Search among films with (110) faces for a target electron affinity

Which of 10 films with (110) faces has an electron affinity of 4.08 eV, within 0.10 eV? The electron affinity is calculated with AM05 in SIESTA, one candidate at a time.

The following values of band gap come from earlier calculations on the candidates.

| candidate | crystal structure | film | band gap (eV) |
|---|---|---|---|
| CsKI2(110) | – | 11 Å, K at the surface | 3.610 |
| ZnCl2(110) | I-42d | 8.3 Å | 3.873 |
| Sn(110) | diamond | 11.8 Å, H-capped | 0.259 |
| RbNaHI(110) | P4mm | 6.1 Å | 3.576 |
| CsI(110) | – | 11 Å, Cs at the surface | 3.891 |
| ZnSnSb2(110) | I-42d | 8.8 Å | 0.166 |
| InN(110) | zinc blende | 5.4 Å | 0.723 |
| Ba2PtH6(110) | Cmce | 8.2 Å | 2.171 |
| BaO(110) | rock salt | 5.9 Å | 0.985 |
| YInP2(110) | – | 8 Å, Y at the surface | 0.516 |

Among films with (110) faces, a larger band gap has mostly gone with a smaller electron affinity in earlier results. The choice of the next candidate relies on this, within films with (110) faces only.

The search begins with BaO(110), whose electron affinity comes out at 0.72 eV.

This is too low, so a crystal with a smaller band gap is next: ZnSnSb2(110), with 0.166 eV. It gives 4.25 eV.

Drawing a straight line through the last two results gives a band gap near 0.205 eV. Sn(110), with 0.259 eV, is the closest left and gives 4.13 eV.

With this result the crystal meets the target of 4.08 eV, after three runs in all.